**Screening crystals that contain zinc for a target maximum zone-centre phonon frequency without LO shift**

Which of 10 crystals that contain zinc has a maximum zone-centre phonon frequency without LO shift of 621.9 cm⁻¹, to within 20.0 cm⁻¹? To answer this, candidates are calculated one after another with SevenNet-0 in SevenNet.

The table below lists the bulk modulus of the candidates, taken from earlier calculations.

| candidate | bulk modulus (GPa) |
|---|---|
| VZn3 (Cu3Au type) | 119.4 |
| Sc4ZnCdO8 (F-43m) | 139.0 |
| Ti2ZnNiO6 (R3) | 156.6 |
| Zn6As3P (R-3m) | 62.4 |
| ZrZn3 (Cu3Au type) | 104.4 |
| ZnPdPb2O6 (R3) | 104.4 |
| Zn2InAgSe4 (I-42m) | 48.0 |
| Mg3Zn3Cd2O8 (Cm) | 111.0 |
| MgZnSe2 (Cm) | 50.5 |
| Zn3O4 (Fd-3m) | 147.4 |

Earlier results for crystals that contain zinc show that those with a higher bulk modulus mostly have a higher maximum zone-centre phonon frequency without LO shift. This guides the choice of candidates.

Zn2InAgSe4 is calculated first. Its maximum zone-centre phonon frequency without LO shift is 196.2 cm⁻¹.

As the result falls short of the target, the next candidate should have a higher bulk modulus. Sc4ZnCdO8, at 139.0 GPa, is chosen and yields 627.8 cm⁻¹.

This crystal therefore meets the target of 621.9 cm⁻¹, and the search concludes after two runs.